Searching among films with (11-20) faces for a chosen surface energy

This section asks which of 12 films with (11-20) faces reaches a surface energy of 0.73 J/m², to within 0.06 J/m². Candidates are calculated one by one with MACE-MPA-0 in MACE.

The table below lists the mean nearest-neighbour distance for each candidate. The values come from earlier calculations.

| candidate | crystal structure | film | mean nearest-neighbour distance (Å) |
|---|---|---|---|
| Ti3NbCN3(11-20) | R3m | 4.5 Å | 2.060 |
| AlGaO3(11-20) | R3m | 9.2 Å | 1.857 |
| Si2GeC(11-20) | R3m | 5.0 Å | 2.011 |
| CuCl(11-20) | wurtzite | 3.8 Å | 2.239 |
| LaAlO3(11-20) | R-3c | 10.7 Å | 1.986 |
| TaNbP2(11-20) | P-6m2 | 6.6 Å | 2.485 |
| MoSiC2(11-20) | P6_3mc | 7.7 Å | 1.891 |
| InPdSn(11-20) | P3m1 | 5.1 Å | 2.697 |
| SrMg2As2(11-20) | P-3m1 | 17.6 Å | 2.763 |
| Zn3Ag(11-20) | P-6m2 | 5.7 Å | 2.574 |
| ZnSiN2(11-20) | R-3m | 4.3 Å | 1.916 |
| LaGaO3(11-20) | R-3c | 11.2 Å | 2.045 |

Among films with (11-20) faces, a larger mean nearest-neighbour distance mostly goes with a lower surface energy, as earlier results show. The search uses this to choose the next candidate.

The first candidate, InPdSn(11-20), gives 0.56 J/m².

Since the result is too low, Zn3Ag(11-20) is chosen next for its smaller mean nearest-neighbour distance of 2.574 Å. It yields 0.70 J/m².

With this result, the target of 0.73 J/m² is met within the tolerance. The crystal sought has thus been found.